The aim is to find the biaxial strain in the (001) plane at which the band gap of W4Se3S5 (Pm) reaches 1.259 eV, within 0.008 eV. This is determined by a series of HSE06@PBE calculations in GPAW 26.7.0. The geometries were taken from an earlier relaxation with PBE+D3(BJ). Within this study, a crystal can be evaluated at -1, -0.5, 0, +0.5 and +1 % only.

At 0 %, the initial calculation yields 1.301 eV.

The value is too high. Since one run alone does not indicate the direction, a further calculation is performed at -1 %. It yields 1.322 eV.

As the value moved away from the target, the setting is changed in the opposite direction, to +0.5 %. This yields 1.260 eV.

This value satisfies the tolerance, and the search therefore ends.